The aim was to find the strain along a shortest lattice vector under uniaxial stress for which GeSb2Te4 (single layer) has a band gap of 0.814 eV, to a tolerance of 0.007 eV. Calculations were carried out with PBE in GPAW. Runs are available at -1, 0, +1 and +2 % and at no other settings.

The search started at +1 %, where the value obtained was 0.743 eV. With the value too low and only one run available, the direction was uncertain, so a second calculation was carried out at -1 %. It gave 0.812 eV. With this value inside the tolerance, the search was concluded.